We determine the biaxial strain in the (100) plane at which the mean nearest-neighbour distance of Sr2HfRuO6 (C2/m) reaches 2.0835 Å, within 0.0010 Å, using PBEsol calculations in VASP. Calculations are available only at -1, -0.5, 0, +0.5 and +1 %.

A first run at 0 % returns 2.0969 Å.

It is known that stretching a crystal usually moves its atoms apart. As the result was too high, the search moved to -1 % and obtained 2.0834 Å.

The result meets the target of 2.0835 Å within the tolerance, ending the search after two runs.